This entry determines, by PBE calculations in the unnamed code, the biaxial strain in the (0001) plane at which CdZnS2 (P3m1) attains a minimum direct gap of 1.238 eV within 0.010 eV. Only the settings -4.5, -3, -1.5 and 0 % are open to calculation.

A first calculation at 0 % yields 1.270 eV.

I began at an extreme setting, and the value came out too high. That leaves the settings on a single side, and of these I take −1.5 % next. The result is 1.236 eV.

This meets the target of 1.238 eV within the tolerance, so no further run is needed.